Among 10 crystals of space group P-3m1, I look for one whose maximum zone-centre phonon frequency without LO shift is 256 cm⁻¹ within 20 cm⁻¹. Each candidate gets its own PBE calculation in Quantum ESPRESSO 7.5.

The table below lists the mean atomic mass of each candidate, which is already known.

| candidate | mean atomic mass (u) |
|---|---|
| CsKI2 | 106.45 |
| KTlBr2 | 100.82 |
| K2LiFeF6 | 25.50 |
| Ge2PbSe3 | 98.23 |
| Cs3Sb2I9 | 127.45 |
| CaAl2Si2 | 30.04 |
| Zr2CN | 52.12 |
| Sc2GaInSe6 | 74.83 |
| Rb2LiFeF6 | 34.77 |
| Cs2LiFeF6 | 44.26 |

The choice follows what earlier results show for crystals of space group P-3m1, namely that the maximum zone-centre phonon frequency without LO shift tends to fall as the mean atomic mass rises.

I start with Rb2LiFeF6, which gives 551 cm⁻¹.

The result is above the target. Next is Sc2GaInSe6, with a higher mean atomic mass of 74.83 u, which gives 307 cm⁻¹.

Above the target. A crystal with a higher mean atomic mass comes next, Ge2PbSe3 with 98.23 u, giving 174 cm⁻¹.

I did not find a suitable crystal. Based on the results and the guiding rule, the target of 256 cm⁻¹ calls for a mean atomic mass between 74.83 u and 98.23 u, and the candidates not yet computed all lie outside that range. Over three runs, the closest result was for Sc2GaInSe6, with 307 cm⁻¹.